### Zn2SeS (P3m1): density against biaxial strain in the (0001) plane

The task is to determine the biaxial strain in the (0001) plane that brings the density of Zn2SeS (P3m1) to 4.683 g/cm³, allowing a deviation of 0.007 g/cm³. Each run is a PBEsol calculation in VASP. Consider only 0, +0.75, +1.5 and +2.25 %, since runs at any other setting are not possible here.

We begin at 0 % and obtain 4.825 g/cm³.

The current result is too high. It is known that stretching a crystal usually lowers its density. The search therefore moves to +0.75 %, which gives 4.776 g/cm³.

Drawing a straight line through the last two results puts the target near +2.17 %. The closest setting available is +2.25 %. It gives 4.679 g/cm³.

This lies within the tolerance, and the search ends.